### Worked problem: a target interlayer binding energy among sheets that contain sulfur

From 11 sheets that contain sulfur, find one with an interlayer binding energy of 0.24 J/m², to within 0.01 J/m². Candidates are calculated singly with PBE+D3(BJ) in VASP. For each candidate, earlier calculations provide the layer spacing:

```
candidate                         form  layer spacing (Å)
BeSiCS           turned 180°, S over S               6.07
TaSeS             parallel, Se over Ta               6.15
WSeS            turned 180°, Se over W               6.25
GaS                 parallel, S over S               8.30
NbSeS       parallel, Se over a hollow               6.07
In2S3      parallel, S over a deeper S               8.83
TaS2       parallel, S over a deeper S               5.81
BiSbTe2S       turned 180°, Te over Te              10.78
PtSeS             parallel, Se over Pt               5.47
MoSeS           turned 180°, Se over S               6.79
ScGaS3             parallel, S over Ga               9.02
```

Since earlier results for sheets that contain sulfur mostly pair a larger layer spacing with a lower interlayer binding energy, this trend directs the search.

First comes ScGaS3. Its interlayer binding energy is 0.34 J/m². The result lies above the target, so BiSbTe2S, whose layer spacing is larger at 10.78 Å, is tried. It gives 0.24 J/m². This is the crystal that was looked for, so the search ends here.